Target: a maximum zone-centre phonon frequency without LO shift of 138.78 cm⁻¹ for CsCl (rock salt), within 2.00 cm⁻¹. Setting: pressure. Method: r2SCAN in VASP. Calculations are available only at 0, 1, 2, 3 and 4 GPa.

Run one uses 0 GPa and gives 102.26 cm⁻¹.

The search began at an end of the available settings. That result falls short of the target. The next candidate is 2 GPa, on the only side left. It yields 129.11 cm⁻¹.

Drawing a straight line through the last two results points to about 2.7 GPa. At the nearest setting, 3 GPa, the result is 139.39 cm⁻¹.

This meets the target of 138.78 cm⁻¹: at 3 GPa, the value is 139.39 cm⁻¹. The search took three runs.

Below, the runs appear in the order in which they were carried out.

| pressure (GPa) | max. phonon at Γ, no LO shift (cm⁻¹) |
|---|---|
| 0 | 102.26 |
| 2 | 129.11 |
| 3 | 139.39 |